The task is to find, among 8 bismuth-doped crystals, a crystal whose substitution energy is 3.0 eV, within 0.1 eV. Each candidate is calculated in turn with SevenNet-0 as implemented in SevenNet 0.13.0.

The table below lists the distance to the site's neighbours of the candidates, as obtained in earlier calculations.

| candidate | crystal structure | defect | mean distance to neighbours (Å) |
|---|---|---|---|
| LiMoC2 | R-3m | Bi-doped, cell of 28 atoms | 2.339 |
| In2S3 | R-3c | Bi-doped, cell of 40 atoms | 2.787 |
| NiSi2 | fluorite | Bi-doped, cell of 24 atoms | 2.480 |
| CoSbS | Pmn2_1 | Bi-doped, cell of 24 atoms | 2.637 |
| Ir5Sn7 | I4mm | Bi-doped, cell of 36 atoms | 2.805 |
| Cd2SnO4 | Pbam | Bi-doped, cell of 28 atoms | 2.225 |
| Si2Sn | I-4m2 | Bi-doped, cell of 30 atoms | 2.683 |
| SiSn | P3m1 | Bi-doped, cell of 24 atoms | 2.709 |

Earlier results for bismuth-doped crystals show that those with a larger distance to the site's neighbours mostly have a lower substitution energy. This tendency guides the choice among the candidates.

We start with Bi-doped Si2Sn, which gives 0.8 eV.

Because this is too low, the search moves to Bi-doped LiMoC2, a crystal with a smaller distance to the site's neighbours of 2.339 Å. Its result is 4.1 eV.

From the last two results, a linear estimate suggests a distance to the site's neighbours of about 2.454 Å. We therefore calculate Bi-doped NiSi2, whose distance to the site's neighbours of 2.480 Å is the closest left, and obtain 1.9 eV.

For the wanted crystal, the guiding rule and the computed results point to a distance to the site's neighbours in the range from 2.339 Å to 2.480 Å. None of the candidates not yet tried lies within that range, and so the search stops after the three runs. The nearest value we obtained was 4.1 eV, for Bi-doped LiMoC2.